We calculate the maximum zone-centre phonon frequency without LO shift of 9 crystals that contain gold one by one with PET-OMAD-S in UPET until one lands within 8 cm⁻¹ of 157 cm⁻¹.

Below, the table shows the mean atomic mass already available for all candidates.

| candidate | mean atomic mass (u) |
|---|---|
| Au2SnPbTe4 (I-4) | 154 |
| Cu3Au (Cu3Au type) | 97 |
| AuGe2SbTe5 (P3m1) | 122 |
| CsAu4Se3 (P4/mmm) | 145 |
| Cu3Au4PdSn4 (C2/m) | 130 |
| K2AuP (Cmcm) | 77 |
| In3Au2Bi (R3m) | 158 |
| GaAuSnS4 (I-4) | 73 |
| SrAu2Si2 (I4/mmm) | 108 |

Within crystals that contain gold, a higher mean atomic mass mostly means a lower maximum zone-centre phonon frequency without LO shift, as earlier results show. This trend steers the selection.

First, GaAuSnS4 yields 343 cm⁻¹.

Too high. The next choice is Cu3Au4PdSn4, with a higher mean atomic mass of 130 u, and it returns 194 cm⁻¹.

Fitting a straight line to the last two points gives a mean atomic mass of roughly 144 u. Of the remaining crystals, CsAu4Se3 comes closest at 145 u. It yields 159 cm⁻¹.

This crystal meets the target of 157 cm⁻¹, so the search ends after three runs.